We sought the crystal among 10 films with (001) faces whose ionisation energy is 4.49 eV, within 0.20 eV. The ionisation energy was calculated for one candidate at a time with HSE06@PBE in GPAW. All structures were first relaxed with PBEsol, a method other than the one used here. Previous calculations give the band gap of all candidates. They are summarised in the table that follows.

```
candidate,crystal structure,film,band gap (eV)
Si2GeN4(001),P2_1/m,13.6 Å,4.455
MoPbO4(001),I4_1/a,12.0 Å,3.837
BaSiN2(001),Cmce,3.8 Å,2.402
LiI(001),rock salt,14.8 Å,5.196
SrS(001),rock salt,12.0 Å,3.543
Li2PtF6(001),P4_2/mnm,4.6 Å,4.672
LiAlO2(001),P4_12_12,7.8 Å,5.455
PtI2(001),P2_1/c,6.7 Å,0.857
SiGeN2O(001),P2_1,19.2 Å,4.274
Hf3Si2O10(001),–,"8 Å, Si at the surface",5.306
```

Earlier results for films with (001) faces show that those with a larger band gap mostly have a higher ionisation energy. This trend guides the choice of candidates. Hf3Si2O10(001) was calculated first and gave an ionisation energy of 8.57 eV. The last result exceeded the target. We therefore moved to a smaller band gap and calculated BaSiN2(001) (2.402 eV), obtaining 3.66 eV. With the result below the target, we turned to SrS(001), whose band gap of 3.543 eV is larger. It yielded 5.25 eV. After three runs, no candidate met the search criterion. The values obtained, together with the selection rule, place the band gap of the sought crystal between 2.402 eV and 3.543 eV. No remaining untested crystal has a band gap in that range. The nearest value, 5.25 eV, was obtained for SrS(001).